# Screening crystals of space group P-4m2 for a target minimum optical phonon frequency

This search covers 8 crystals of space group P-4m2, and the aim is a minimum optical phonon frequency of 117.9 cm⁻¹ within 3.0 cm⁻¹. Candidates are calculated one by one with PBE+D3(BJ) in GPAW 26.7.0.

For each candidate, the volume per atom is already known from earlier calculations:

```
candidate  volume per atom (Å³)
GaAlSb2                   28.86
Cd2TeSe                   31.27
CdHgI4                    40.36
GaAlP2                    20.49
GaAlAs2                   23.00
Al2SbP                    24.30
InCuSe2                   24.42
MgHgI4                    39.93
```

Among crystals of space group P-4m2, a larger volume per atom has mostly gone with a lower minimum optical phonon frequency in earlier results. The choice of candidates follows this trend.

For GaAlAs2, the first candidate, the minimum optical phonon frequency comes out as 80.7 cm⁻¹. This is too low, so a crystal with a smaller volume per atom is next: GaAlP2, with 20.49 Å³. It gives 116.4 cm⁻¹. With this result, the crystal sought has been found.